**Searching crystals of four elements for a wanted bulk modulus**

This section looks for a crystal among 11 crystals of four elements whose bulk modulus is 153 GPa, give or take 8 GPa. Candidates are calculated one by one with PET-OMat-S in UPET.

Each candidate's mean nearest-neighbour distance has been calculated before, and the values are gathered here.

```
candidate           mean nearest-neighbour distance (Å)
Co2Pt2SnSb (R3m)                                 2.6281
Ti4NbCrN6 (P-3m1)                                2.1166
MnFe2Ni8Pt (P4mm)                                2.5071
Ti6SiSnB (P-6)                                   2.5228
AlGaSbN (Pmc2_1)                                 2.1463
Sr2Al2GaGe (Pmm2)                                2.8314
NbNi2PtSi4 (Pm)                                  2.3527
YIr2ReSi2 (Cmmm)                                 2.5697
HfCoIr2Si4 (Pm)                                  2.3711
Al3Ga2Sb2As3 (R3m)                               2.5380
Ti2MoCN2 (P3m1)                                  2.1170
```

Among crystals of four elements, earlier results indicate that the mean nearest-neighbour distance and the bulk modulus tend to move in opposite directions. This is used to guide the choice. The search opens with Ti6SiSnB, and its bulk modulus is 131 GPa. With the result below the target, we try MnFe2Ni8Pt, whose mean nearest-neighbour distance of 2.5071 Å is smaller. Its result is 126 GPa. Against the rule of thumb, the result for MnFe2Ni8Pt moved away from the target, so the mean nearest-neighbour distance is clearly not all that counts. The search continues. Since the result is below the target, the next candidate should have a smaller mean nearest-neighbour distance. We pick NbNi2PtSi4 (2.3527 Å), which gives 158 GPa. So this crystal is the one sought, found in three runs.